The aim was to identify the share of Mo replaced by W at which Mo2Se3S (single layer) has a mean nearest-neighbour distance of 2.4825 Å, within 0.0020 Å. To this end, GFN1-xTB calculations were carried out with tblite 0.8.0. No runs are possible at settings other than 0, 25, 50, 75 and 100 %.

The search was started at 75 %, where 2.4736 Å was found.

A second run at 50 % was made to determine the direction, since the first value was too low. It yielded 2.4812 Å. This is within the tolerance, and the search was therefore ended.